Finding the biaxial strain in the (001) plane at which AgHgAsS3 (Cc) reaches a target minimum direct gap

Calculations with LDA in CP2K were used to determine the biaxial strain in the (001) plane at which AgHgAsS3 (Cc) attains a minimum direct gap of 1.209 eV, within 0.005 eV. Each structure had been relaxed with r2SCAN before the present calculations. Only the settings -4.5, -3, -1.5 and 0 % are accessible in the present set of runs.

A first calculation at 0 % results in 1.179 eV. -3 % was tried next, because the first run, made at the end of the range of settings, gave a value that was too low and left candidates on one side only. It gave 1.249 eV.

From a straight line through the two most recent points, the target lies at roughly -1.3 %. At -1.5 %, the closest setting available, we obtain 1.207 eV. The result agrees with the target of 1.209 eV within the tolerance, so the search stopped here.